## A search for a set formation energy across crystals that contain hafnium

Goal: pick, from 14 crystals that contain hafnium, a crystal with a formation energy of -1.3492 eV/atom within 0.1000 eV/atom. The formation energy comes from MACE-MPA-0 runs in MACE, one candidate at a time.

We already know the mean nearest-neighbour distance of each candidate from earlier calculations, listed here.

```
candidate   structure  mean nearest-neighbour distance (Å)
HfGeO4         P6_3mc                                 1.78
HfS2           Pca2_1                                 2.50
HfTaGaCo3       P-6m2                                 2.52
HfTiTa2Si4        R3m                                 2.55
Ba3Hf2SnO9      P-3m1                                 2.27
HfGeO4             Pc                                 1.88
Hf2Ti2TaN5       Imm2                                 2.19
HfGeO4       I4_1/amd                                 1.82
ZrHfC2           R-3m                                 2.34
HfTi2NbO8        C2/m                                 2.02
ZrHf2CN2        P-3m1                                 2.29
Zr2HfVS8         C2/m                                 2.48
HfTiSnN3         P3m1                                 2.23
HfAl8Co4       I4/mmm                                 2.52
```

Earlier results for crystals that contain hafnium show that a larger mean nearest-neighbour distance mostly goes with a higher formation energy. This guides the choice of the next candidate.

1. We start with HfTaGaCo3, which gives -0.3539 eV/atom.
2. Above target. Next comes Ba3Hf2SnO9, with a smaller mean nearest-neighbour distance (2.27 Å), and the result is -3.1406 eV/atom.
3. From the last two results, a linear estimate gives a mean nearest-neighbour distance of about 2.43 Å. The closest candidate left is Zr2HfVS8 (2.48 Å), which gives -1.3082 eV/atom.

That result matches the target within the tolerance, and this crystal is the one the search looks for.